Calculations with PBE+SOC in SIESTA are used to find the strain along [001] under uniaxial stress at which the volume per atom of RbKCl2 (P4/mmm) equals 29.83 Å³ to within 0.03 Å³. Calculations are restricted to the settings -2.4, -1.6, -0.8 and 0 %.

A first run at -2.4 % gives a value of 29.28 Å³. Status: the value is too low. It is known that stretching a crystal usually gives it more volume. Setting -1.6 % lies on the side this indicates, and its result is 29.46 Å³. Fitting a straight line to the last two results puts the target near +0.04 %. A run at 0 %, the nearest available setting, yields 29.83 Å³. This is within tolerance of the target, and the search ends.

For reference, the following table gives every run made so far, in chronological order.

| strain (%) | volume per atom (Å³) |
|---|---|
| -2.4 | 29.28 |
| -1.6 | 29.46 |
| 0 | 29.83 |